### Selection of a crystal with a specified Debye temperature from crystals that contain tantalum

The search concerned 12 crystals that contain tantalum. A Debye temperature of 452.6 K, with a tolerance of 10.0 K, was to be found, and the candidates were calculated one at a time at the PBEsol level with the unnamed plane-wave code. The mean nearest-neighbour distance of each candidate is known from earlier calculations and is listed below.

```
candidate,mean nearest-neighbour distance (Å)
TiTaN (P3m1),2.1069
HfTaC2 (P4/mmm),2.2543
TaWSi4 (C2/m),2.6281
TaVMoP3 (P3m1),2.4175
Ta3NbSi2 (Fmm2),2.5896
TaW7 (Im-3m),2.7423
Ta2WMoP4 (Pmm2),2.4712
TiTaAlRh (P4mm),2.7215
TaAg2Pt2 (Cm),2.7328
TiTa2Ru3 (P4/mmm),2.6789
TaMoSi (P-62m),2.5455
Ta2NbRu3 (P4/mmm),2.6837
```

Since, for crystals that contain tantalum, a larger mean nearest-neighbour distance has mostly been accompanied by a lower Debye temperature in earlier results, candidates are chosen with this in view.

The calculations began with TaW7, whose Debye temperature came out as 373.0 K. A result below the target was obtained, so Ta3NbSi2 was selected, having a smaller mean nearest-neighbour distance of 2.5896 Å. The calculation gave 406.8 K. A linear estimate from the last two results indicated a mean nearest-neighbour distance of about 2.3827 Å. The nearest remaining candidate, TaVMoP3 (2.4175 Å), yielded 553.6 K. A linear estimate from the last two results placed the target at a mean nearest-neighbour distance of about 2.5359 Å. The nearest candidate left was TaMoSi (2.5455 Å), which gave 456.1 K. For TaMoSi, 456.1 K was obtained, which lies within the tolerance. The search was thus completed after four runs.